The question to be answered is which of 10 crystals of space group P3m1 has an elastic constant C11 of 119.61 GPa, within 9.00 GPa. The elastic constant C11 is calculated for one candidate at a time with LDA in VASP 6.6.1. Earlier calculations give the volume per atom of the candidates, which is tabulated below.

| candidate | volume per atom (Å³) |
|---|---|
| ZrMoCN | 10.7 |
| MgZn2CdO4 | 12.4 |
| Zn2TeSe | 24.4 |
| Ga2InN3 | 12.4 |
| TiAsCl | 19.5 |
| Al5Ni2Cu2Pt | 13.7 |
| GaB2SbAs2 | 17.6 |
| Mg3TeS2 | 25.1 |
| MgCdTe2 | 32.8 |
| Zn2CdS3 | 20.4 |

Among crystals of space group P3m1, a larger volume per atom has mostly been found to go with a lower elastic constant C11. The choice of candidates is guided accordingly.

Zn2TeSe is calculated first. The result is 99.07 GPa. This is too low, so a crystal with a smaller volume per atom is taken next: Zn2CdS3, whose volume per atom is 20.4 Å³. It gives 118.48 GPa. Since the target of 119.61 GPa is met within the tolerance, this crystal is taken as the answer.